Worked exercise: using revPBE+D3 in SIESTA, determine the biaxial strain in the (0001) plane for which the minimum direct gap of GaAlN2 (R-3m) equals 2.63 eV to within 0.03 eV. Runs are available at -2, -1, 0, +1 and +2 % only, so the answer must be sought among these settings.

The first run, at +2 %, gives 2.43 eV. With the first run made at a limit of the range and its value too low, settings on only one side are left for consideration. +1 % is selected next. The result is 2.64 eV. This lies within the tolerance, so we are finished after two runs.